This study searches for the biaxial strain in the (001) plane that brings the density of La2Sn2O7 (Fd-3m) to 7.05 g/cm³, to within 0.02 g/cm³, using PBEsol calculations in VASP 6.6.1. Only the settings -4.5, -3, -1.5 and 0 % were available for the runs.

The search begins at -4.5 %, with a result of 7.16 g/cm³. At this point the result is too high. It is known that stretching a crystal usually lowers its density. This points the search toward -1.5 %, where the value is 6.92 g/cm³.

From the last two runs, a linear estimate puts the target at about -3.1 %. The closest setting available is -3 %, and there the result is 7.04 g/cm³. The value of 7.04 g/cm³ at -3 % satisfies the target of 7.05 g/cm³, and the search is complete after three runs.